Using VASP and PBEsol, we sought the share of Ni replaced by Pd at which the density of states near the Fermi level of Fe2CoNi (Pmma) comes to 0.795 states/eV per atom, with a tolerance of 0.020 states/eV per atom. The calculations are limited to 0, 25, 50, 75 and 100 %.

First result: 1.234 states/eV per atom, at 0 %. With the first run at an extreme setting and its value too high, the search can only continue to one side. 50 % gives 1.128 states/eV per atom. The step helped but fell short. A run further on, at 75 %, gives 1.102 states/eV per atom. Right direction, too short a step. Going on to 100 % gives 0.787 states/eV per atom. The target, 0.795 states/eV per atom, is met within tolerance, and the search ends.